This page records a search among 9 crystals that contain chlorine for a maximum zone-centre phonon frequency without LO shift of 344 cm⁻¹, with a tolerance of 9 cm⁻¹. Each candidate is calculated in turn with PET-MAD-S 1.6 in UPET.

Below, each candidate is listed with its known mean atomic mass.

| candidate | mean atomic mass (u) |
|---|---|
| Cs2NaCl3 (P-3m1) | 66 |
| Li5AgCl6 (P-3m1) | 30 |
| In2BrCl (P4/mmm) | 86 |
| BaMgCl2F2 (R-3m) | 45 |
| CsNaCl2 (Cmcm) | 57 |
| ZnCdCl4 (I-4) | 53 |
| HfBN2Cl (I-4m2) | 51 |
| Cs2GeSnCl6 (P4/mmm) | 67 |
| Zn3Sb2S2Cl8 (C2/m) | 52 |

For crystals that contain chlorine, previous results suggest that the maximum zone-centre phonon frequency without LO shift is usually lower when the mean atomic mass is higher. This steers the search. We start with Cs2NaCl3, which gives 183 cm⁻¹. The result is too low. Choosing a lower mean atomic mass, we take ZnCdCl4, whose mean atomic mass is 53 u, and get 290 cm⁻¹. The last two results, taken on a straight line, reach the target at a mean atomic mass of approximately 46 u. The candidate closest to this value is BaMgCl2F2 (45 u), for which the result is 344 cm⁻¹. That makes this the crystal we were after, and the search is complete.